AlGa3InP5 (R3m): biaxial strain in the (0001) plane required for a target electronic permittivity

Question: at which biaxial strain in the (0001) plane does the electronic permittivity of AlGa3InP5 (R3m) reach 9.055, within 0.010? Answered by calculations with r2SCAN in the unnamed plane-wave code. Only the following settings are open for runs: 0, +0.75, +1.5 and +2.25 %.

First run at 0 %: 8.991. The starting setting was the end of the available range, and its value was too low. The search can move in one direction only. Next: +0.75 %, giving 9.052. The target was 9.055, and this result is within tolerance. Done.